### Screening crystals that contain vanadium by band gap on the k-point mesh

Using VASP 6.6.1 at the PBE+U level, we looked for a crystal among 12 crystals that contain vanadium whose band gap on the k-point mesh is 3.0 eV, within 0.1 eV, one calculation at a time. Gaps under 0.1 eV are given as zero.

From earlier calculations, the candidates have the following volumes per atom:

<table>
<tr><th>candidate</th><th>structure</th><th>volume per atom (Å³)</th></tr>
<tr><td>CsRbV2F10</td><td>Pmc2_1</td><td>18.16</td></tr>
<tr><td>Mg2VGaO5</td><td>Cc</td><td>11.13</td></tr>
<tr><td>SrV2P2O10</td><td>Fdd2</td><td>11.93</td></tr>
<tr><td>SrVGeO4</td><td>Pnma</td><td>14.94</td></tr>
<tr><td>Ba5Nb2V2O15</td><td>P-3m1</td><td>14.23</td></tr>
<tr><td>V2CuO4</td><td>P-1</td><td>11.09</td></tr>
<tr><td>V2NiPtO6</td><td>Pbam</td><td>10.99</td></tr>
<tr><td>K2Na2V2O7</td><td>P6_3/mmc</td><td>20.68</td></tr>
<tr><td>Ti3VTl2O9</td><td>C2/m</td><td>14.68</td></tr>
<tr><td>Rb2KVF6</td><td>I4/mmm</td><td>18.61</td></tr>
<tr><td>Ba3V2NiO9</td><td>P6_3/mmc</td><td>13.35</td></tr>
<tr><td>Ba2SrV2O6</td><td>I4/mmm</td><td>15.43</td></tr>
</table>

Going by earlier results for crystals that contain vanadium, candidates with a larger volume per atom should mostly have a larger band gap on the k-point mesh, so the choice is made on that basis.

We began with V2NiPtO6, which gives 0.0 eV.

Below the target, hence a larger volume per atom: K2Na2V2O7, with 20.68 Å³, gives 3.0 eV.

So this is the one, and the search is complete after two runs.